This memo describes a search among 14 crystals of three elements for a crystal whose density is 3.661 g/cm³, within 0.100 g/cm³. Each candidate is calculated in turn with PBEsol in VASP.

The following table gives the mean atomic mass of every candidate. These values are known beforehand.

| candidate | mean atomic mass (u) |
|---|---|
| AlCoRh (Pmmm) | 62.94 |
| ZrZn2In (P4/mmm) | 84.20 |
| CdGeAs2 (Aem2) | 83.72 |
| ZnSeO3 (Pbca) | 38.47 |
| Si7GeSn4 (Cm) | 62.01 |
| BaCoO2 (P3_121) | 57.07 |
| Sn2TeSe (R-3m) | 111.00 |
| Ga3AsP2 (I-4m2) | 57.67 |
| Al5C3N (P6_3/mmc) | 20.55 |
| Sr6GaN5 (P6_3/mcm) | 55.46 |
| NaLiSe2 (P6_3/mmc) | 46.97 |
| WSiSe5 (I4mm) | 86.68 |
| ZrClF (P6_3/mmc) | 48.56 |
| Al3AsP2 (Cm) | 36.30 |

In earlier results for crystals of three elements, the mean atomic mass and the density mostly rise together, so that a higher mean atomic mass tends to mean a higher density. The candidates are picked with this in mind.

The first candidate is Sn2TeSe, and its density comes out at 6.444 g/cm³. Since the value is too high, the next choice is AlCoRh, with a lower mean atomic mass of 62.94 u. The result is 6.739 g/cm³. For AlCoRh, the value moved away from the target rather than toward it. The mean atomic mass is therefore not all that counts, and the search goes on. Since the value is too high, the next choice is Al5C3N, with a lower mean atomic mass of 20.55 u. The result is 3.068 g/cm³. A straight line through the last two results puts the target at a mean atomic mass of about 27.40 u. Of the candidates left, Al3AsP2 comes nearest, at 36.30 u, and it gives 2.837 g/cm³. The result for Al3AsP2 moved away from the target, against the rule of thumb, so the mean atomic mass does not settle the matter on its own. The search continues. Since the value is too low, the next choice is ZrClF, with a higher mean atomic mass of 48.56 u. The result is 3.634 g/cm³. With this result, the search for a crystal near 3.661 g/cm³ is complete.